Search among crystals of space group P3m1 that contain carbon for a specified mean nearest-neighbour distance

Among 11 crystals of space group P3m1 that contain carbon, one is sought whose mean nearest-neighbour distance equals 2.0003 Å to within 0.0200 Å. Calculations with MACE-MPA-0 in MACE are made for a single candidate at a time. The mean atomic mass is already known for every candidate and is listed below.

| candidate | mean atomic mass (u) |
|---|---|
| Ta2V2CN3 | 65 |
| CdGeCO | 53 |
| ZrTaAlC | 78 |
| Ge5Pb2C | 99 |
| HfGeSnC | 95 |
| HfTi3Al2C2 | 50 |
| Si3Ge2C | 40 |
| Ti2GeSnC2 | 52 |
| NbSi5C6 | 25 |
| Ti2NbSiC4 | 33 |
| Ti2SnCN2 | 42 |

Earlier results for crystals of space group P3m1 that contain carbon show that those with a higher mean atomic mass mostly have a larger mean nearest-neighbour distance, and this guides the choice of candidates. A first calculation, for HfTi3Al2C2, returns 2.3241 Å. With the value above the target, a candidate with a lower mean atomic mass is needed, and NbSi5C6 (25 u) gives 1.9192 Å. Linear estimate from the last two results: mean atomic mass about 30 u. Closest remaining candidate: Ti2NbSiC4, at 33 u. Result: 2.0059 Å. With this the search is complete after three runs: this is the crystal required.